Finding the pressure at which CdSn3O4 (Pmm2) reaches a given volume per atom

Calculations with r2SCAN+D3(BJ) in VASP are used to find a pressure for CdSn3O4 (Pmm2). At that setting, the volume per atom should equal 15.8 Å³ within 0.1 Å³. Only the settings 0, 1.5, 3, 4.5 and 6 GPa can be computed. Values between them are not available.

We begin at 0 GPa. The result is 16.8 Å³. The current value is too high. We recall that pressure lowers the volume per atom. This points to 1.5 GPa as the next setting, and the calculation gives 16.3 Å³. The last two runs define a straight line. It meets the target at roughly 3.0 GPa. The closest setting available is 3 GPa, with a result of 15.8 Å³. The target is reached at 3 GPa, with 15.8 Å³. In total, three runs were needed.